Calculations with PET-MAD-S 1.6 in UPET are used to find the biaxial strain in the (100) plane at which LiRh3 (Imm2) has a strain normal to the plane of 0.94 %. A deviation of up to 0.10 % is accepted. Runs can only be done at -1.6, -0.8, +0.8 and +1.6 %.

The first setting is -0.8 %, and it gives 0.60 %.

So far the result is too low. It is known that a crystal that is stretched in a plane usually gets thinner across it. This points to -1.6 % as the next setting, which gives 1.26 %. The search ends without a match. Between -1.6 % and -0.8 %, two adjacent settings, the result passes 0.94 %, yet neither lands within the tolerance. -1.6 % comes closest, giving 1.26 %. Interpolating linearly between them gives a setting of about -1.21 %.